At which thickness of a film with (010) faces does the density of states near the Fermi level of WP2 (Cmc2_1) reach 0.32 states/eV per atom, within 0.01 states/eV per atom? We answer this with LDA calculations in VASP. Calculations are available only at 5.5, 11.1, 16.6 and 22.2 Å.

A first calculation at 5.5 Å yields 0.81 states/eV per atom.

An end setting was tried first, and its result exceeded the target. Settings on one side are left, so 11.1 Å is run next, yielding 0.38 states/eV per atom.

The direction is right, the step too small. At 16.6 Å, further on, the result is 0.32 states/eV per atom.

This meets the target of 0.32 states/eV per atom within tolerance, ending the search after three runs.